## Thickness of a film with (100) faces as a means of setting the work function of ZrSiS (P4/nmm)

The question addressed here is what thickness of a film with (100) faces gives ZrSiS (P4/nmm) a work function of 4.61 eV, allowing a deviation of 0.01 eV. It is answered by calculations with r2SCAN in GPAW. Calculations are available only at 5.3, 8.9, 12.4 and 16 Å.

At 12.4 Å, the initial calculation yields 4.58 eV. This is below the target. Since a single run does not show which direction to take, a second run is made at 5.3 Å, giving 4.37 eV. As the previous step moved away from the target, the search turns to 16 Å, on the opposite side. The result is 4.61 eV. This result is close enough to the target, within the stated tolerance, and the search ends at this point.